At which pressure does the lattice parameter c of Ti3Al (P6_3/mmc) come to 4.602 Å, within 0.004 Å? Calculations with PET-OMAD-S in UPET answer this. Runs are available only at the following settings: 0, 1.5, 3 and 4.5 GPa.

A first run at 4.5 GPa yields 4.550 Å.
So far the result is too low. It is known that pressure usually shortens the lattice parameters, which points the search toward 3 GPa. That run gives 4.568 Å.
The last two runs, joined by a straight line, give an estimate of about 0.2 GPa. The next run therefore goes to 0 GPa, the nearest available setting, giving 4.610 Å.
The target lies between the results at 0 GPa and 3 GPa, so the next run is at 1.5 GPa, between the two. It gives 4.588 Å.
Between 0 GPa and 1.5 GPa there is no available setting, and neither of them comes within the tolerance of the target. The target, 4.602 Å, still lies between their two results. The closer of the pair is 0 GPa, at 4.610 Å, and a straight-line estimate places the target at about 0.5 GPa.